### Dependence of the minimum direct gap of CdZnS2 (P3m1) on the biaxial strain in the (0001) plane

Calculations with PBE0@PBE, performed in GPAW 26.7.0, are used to find the biaxial strain in the (0001) plane at which CdZnS2 (P3m1) has a minimum direct gap of 3.098 eV, allowing a deviation of 0.006 eV. The atomic positions and cell shapes were optimized in advance with another method, PBEsol. Calculations are available only at the settings -2, -1, 0, +1 and +2 %.

At 0 %, the first calculation yields 3.136 eV.

Since the result is too high and its dependence on the setting is not yet known, a second calculation is made at -1 %, giving 3.101 eV.

This is close enough to the target of 3.098 eV, and the search stops.